At which pressure does the lattice parameter a of Ti2TaNbCo8 (R3m) reach 4.6478 Å, within 0.0020 Å? Answered by PBEsol calculations in VASP 6.6.1. The settings are limited to 0, 2.5, 5 and 7.5 GPa.

First run at 0 GPa: 4.6621 Å. So far the value is too high. It is known that pressure usually shortens the lattice parameters, so the next run uses 5 GPa and gives 4.6322 Å. A straight line through the last two results points to about 2.4 GPa. 2.5 GPa is the nearest setting and gives 4.6468 Å. This lies within tolerance. No further runs are needed.